This search covers 8 crystals that contain titanium. We seek a maximum zone-centre phonon frequency without LO shift of 288.84 cm⁻¹ within 5.00 cm⁻¹. Each candidate is calculated in turn with MEAM in LAMMPS.

The mean atomic mass is known for every candidate. It is listed below.

```
candidate  structure  mean atomic mass (u)
TiAl4Ni         Amm2                 35.75
TiAl         WC type                 37.42
TiAl2           Cmmm                 33.94
TiV             R-3m                 49.40
TiNi       CsCl type                 53.28
TiAl          P4/nmm                 37.42
Ti3Al       P6_3/mmc                 42.65
TiAl          P4/mmm                 37.42
```

Among crystals that contain titanium, those with a higher mean atomic mass mostly have a lower maximum zone-centre phonon frequency without LO shift, according to earlier results. The search uses this trend.

The first candidate is TiAl (P4/nmm). Its maximum zone-centre phonon frequency without LO shift comes out at 357.24 cm⁻¹. This is too high, so a crystal with a higher mean atomic mass is next: Ti3Al, with 42.65 u. It gives 363.36 cm⁻¹. For Ti3Al, the value went the wrong way. The mean atomic mass alone does not decide the result. We continue. Since the value is too high, we try TiV. Its mean atomic mass of 49.40 u is higher. The result is 285.45 cm⁻¹. The result is close enough to 288.84 cm⁻¹, so this is the crystal looked for.